The question is which pressure gives Lu (hcp) a Fermi velocity of 3.06 ×10⁵ m/s, to within 0.01 ×10⁵ m/s, and it is answered by PBE calculations in GPAW. Here the available settings are 0, 0.5, 1 and 1.5 GPa, and results exist for no others.

At 0 GPa, the first run gives a value of 3.01 ×10⁵ m/s. We started at one end of the available settings, and the value there is too low. Only the settings on the opposite side can help, so the next run uses 1 GPa and yields 3.11 ×10⁵ m/s. Drawing a straight line through the last two results, we expect the target near 0.50 GPa. We therefore run at 0.5 GPa, the closest available setting, and obtain 3.06 ×10⁵ m/s. That is close enough to the target, and the search is complete after three runs.